Using VASP with HSE06, I determine at which share of Se replaced by S the lattice parameter c of Cu2HgSnSe4 (I-42m) is 10.962 Å, to within 0.030 Å. I can run the calculations only at the following settings: 0, 25, 50, 75 and 100 %.

I start at 50 %. The result is 11.282 Å. Too high so far. Since a single point does not tell me the direction, I run at 75 % as well and obtain 11.120 Å. The linear estimate from the last two runs is about 99 %. The closest setting is 100 %. It gives 10.958 Å. This is within the tolerance, so I stop here.

All runs described so far are summarized below in the order in which I carried them out.

```
share replaced (%),c (Å)
50,11.282
75,11.120
100,10.958
```